The aim is a mean nearest-neighbour distance of 2.67 Å (within 0.05 Å) among 14 crystals of three elements. PBE+D3(BJ) calculations in GPAW treat one candidate at a time. Below, the candidates are listed with their known mean atomic mass.

| candidate | structure | mean atomic mass (u) |
|---|---|---|
| MgGeO3 | P4mm | 29.0 |
| NaBF4 | Cmcm | 18.3 |
| TaSnSe4 | P-3m1 | 102.6 |
| Sb2TeSe2 | R3m | 105.8 |
| Bi4TeS5 | C2/m | 112.4 |
| Cd2AsI | R3m | 106.7 |
| Ta2W2O11 | R-3m | 60.4 |
| AuHO | Aem2 | 71.3 |
| SnTeS | P6_3mc | 92.8 |
| Mo5Te3Se7 | Cm | 94.4 |
| Al8CuAg3 | C222 | 50.3 |
| GaAuS2 | P4/nmm | 82.7 |
| Zr2TeSe3 | P-3m1 | 91.2 |
| PtTeSe | P3m1 | 133.9 |

Among crystals of three elements, a higher mean atomic mass has mostly gone with a larger mean nearest-neighbour distance in earlier results. The choice of candidates follows this trend.

We begin with Mo5Te3Se7, obtaining 2.56 Å. Next is TaSnSe4, whose mean atomic mass of 102.6 u is higher. Its result is 2.68 Å. Since this agrees with the target of 2.67 Å, the search ends with this crystal.